The task is to find the biaxial strain in the (111) plane for which the density of Hf3N4 (I-43d) equals 12.75 g/cm³, allowing 0.03 g/cm³. Runs are done with PBE in VASP. We are restricted to -2, -1, 0, +1 and +2 %. Any other setting cannot be run.

Began at 0 % and got 13.00 g/cm³. +2 % next, because the value is too high and stretching a crystal usually lowers its density. Result: 12.69 g/cm³. Target bracketed by 0 % and +2 %. Run at +1 % in between gives 12.84 g/cm³. The target of 12.75 g/cm³ lies between the results of the neighbouring settings +1 % and +2 %. Both fall outside tolerance, so the search stops here. +2 % is the nearer, at 12.69 g/cm³. A straight line between them meets the target at roughly +1.6 %.

Summary of the runs above, earliest first.

| strain (%) | density (g/cm³) |
|---|---|
| 0 | 13.00 |
| 2 | 12.69 |
| 1 | 12.84 |